The aim is a mean nearest-neighbour distance of 2.204 Å for Y2Sc2AlIn3N8 (P2), within 0.001 Å, and the setting to vary is the strain along [001] under uniaxial stress. Each run is a CHGNet 0.3.0 calculation in the chgnet package. I can only run the calculation at -1.5, -0.75, 0, +0.75 and +1.5 %, so I will restrict the search to these settings.

At 0 % I obtain 2.196 Å. The current result is too low. I use the fact that stretching a crystal usually moves its atoms apart, so +1.5 % is the natural next step. It gives 2.204 Å. The result lies within the tolerance of the target, so I am done after two runs.